# A crystal with a chosen maximum zone-centre phonon frequency without LO shift among crystals that contain zirconium

There are 15 crystals that contain zirconium to choose from. We want one with a maximum zone-centre phonon frequency without LO shift of 367.7 cm⁻¹, give or take 20.0 cm⁻¹. We calculate one candidate at a time with PET-OMAD-S in UPET. We already have the mean nearest-neighbour distance for each candidate from earlier calculations. Here they are.

```
candidate    structure  mean nearest-neighbour distance (Å)
ZrHf4N5           Immm                                 2.24
ZrTiTaAl5       P4/mmm                                 2.82
ZrTaSi2           Pmmm                                 2.65
ZrS2          fluorite                                 2.67
BaZrAl2O6          R32                                 1.99
ZrInAu2        Heusler                                 2.91
ZrHfN2            Pmmn                                 2.25
Zr2HfTiN2         Amm2                                 2.16
Zr3WSi5Ge3          P2                                 2.64
Zr3Hf2NbN6        P3m1                                 2.23
ZrHf3CN3            Pm                                 2.26
ZrPbSbN           P3m1                                 2.42
ZrSi5C6           P3m1                                 1.91
ZrGeO4          I4_1/a                                 1.84
Zr2Ta3Si2C3        R3m                                 2.31
```

For crystals that contain zirconium, earlier results show that the mean nearest-neighbour distance and the maximum zone-centre phonon frequency without LO shift mostly move in opposite ways. So a larger mean nearest-neighbour distance points to a lower maximum zone-centre phonon frequency without LO shift. I chose candidates with this in mind.

First we calculate Zr2HfTiN2. It gives 592.5 cm⁻¹. The result is above the target. The next candidate should have a larger mean nearest-neighbour distance. We choose ZrPbSbN, at 2.42 Å. It gives 595.0 cm⁻¹. For ZrPbSbN, the result went the wrong way. The rule of thumb does not hold here. The mean nearest-neighbour distance alone does not decide the result. The search goes on. Since the result is too high, we look for a larger mean nearest-neighbour distance. ZrTiTaAl5 has 2.82 Å. Its result is 314.4 cm⁻¹. We draw a straight line through the last two results. It meets the target at a mean nearest-neighbour distance of about 2.74 Å. The nearest remaining crystal is ZrS2 (2.67 Å). Its result is 257.2 cm⁻¹. With ZrS2, we got further from the target. This does not fit the rule of thumb. The mean nearest-neighbour distance is only part of the story. The search continues. Since the result is too low, we look for a smaller mean nearest-neighbour distance. Zr3WSi5Ge3 has 2.64 Å. Its result is 381.1 cm⁻¹. This result is within the tolerance, so the search is over. This is the crystal we wanted.